For ThCoSn (P-62m), the volume per atom is to be brought to 21.0 Å³, within 0.1 Å³, by varying the share of Sn replaced by Pb. Calculations with r2SCAN in the unnamed plane-wave code supply the values. The accessible settings are limited to 0, 33.3, 66.7 and 100 %.

Run one is made at 100 % and gives 21.9 Å³. A value too high at the extreme setting leaves settings on one side only. Of these, 66.7 % comes next. Its result is 21.7 Å³. The value moved toward the target without reaching it, so the search continues to 0 %. There the result is 21.0 Å³. The target is reached at 0 %, which gives 21.0 Å³.